Calculations with PBE in VASP determine the pressure that brings the volume per atom of Zr3Hf3Al6C10 (P3m1) to 11.83 Å³ within 0.03 Å³. Calculations can be run at 0, 2.5, 5 and 10 GPa and at no other settings.

At 2.5 GPa: 11.98 Å³.

Current value: too high. Because pressure lowers the volume per atom, the search moves to 5 GPa and obtains 11.84 Å³. That matches 11.83 Å³ within tolerance, and the search stops here, after two runs.